Which share of I replaced by Br yields the wanted density in RbI (rock salt)

Which share of I replaced by Br gives RbI (rock salt) a density of 3.493 g/cm³? A deviation of up to 0.009 g/cm³ is accepted. The density is calculated with PET-OMAD-S in UPET. The available settings are 0, 25, 50, 75 and 100 %. No others can be computed.

At 75 %, the result is 3.467 g/cm³.

That is too low. One run does not show which way to go, so we try 50 %. This gives 3.512 g/cm³.

No available setting works. The results for 50 % and 75 % straddle the target of 3.493 g/cm³, yet neither is within the tolerance. We report 50 %, which gives 3.512 g/cm³. A linear estimate places the target at about 61 %.